Screening films that contain phosphorus for a required electron affinity

We look among 16 films that contain phosphorus for one with an electron affinity of 3.5 eV, to within 0.1 eV. Each candidate is calculated separately with revTPSS in VASP 6.6.1. Before these calculations, all structures had been relaxed with PBEsol. The table below lists the band gap of each candidate, taken from earlier calculations.

```
candidate         crystal structure                     film  band gap (eV)
GaIn4As4P(100)                I-4m2                    8.4 Å            1.0
Na3AlP2(001)                   Ibam                    4.5 Å            0.9
AsP(11-20)                      R3m                    5.4 Å            0.3
AlBP2(11-20)                    R3m                    3.5 Å            1.7
In3AsP2(11-20)                 P3m1                    8.4 Å            1.3
Ga5As2P3(11-20)                 R3m                    7.8 Å            1.1
Ga5As4P(11-20)                  R3m                    7.9 Å            1.0
Al2InAs2P(100)                I-4m2                   10.1 Å            0.6
In3Sb2P(010)                   Imm2                   20.1 Å            0.3
GaIn2As2P(010)                   Cm                    8.3 Å            1.2
Al2InAsP2(11-20)               P3m1                    8.0 Å            1.2
Al2AsP(11-20)                   R3m                    9.9 Å            0.8
ZnP2(001)                         –   14 Å, P at the surface            1.6
Ga2InAsP2(010)                 Imm2                    8.0 Å            0.8
Zn3SbP5(001)                      –  14 Å, Sb at the surface            1.3
In3AsPN(100)                   Imm2                    4.0 Å            0.5
```

Among films that contain phosphorus, a larger band gap has mostly gone with a smaller electron affinity in earlier results, and this guides which candidate to try next.

Starting with In3AsP2(11-20), we obtain 3.8 eV. To bring the value down toward the target, we try a larger band gap. ZnP2(001), at 1.6 eV, gives 3.5 eV. This is close enough to the target, and the search among the candidates ends here after two runs.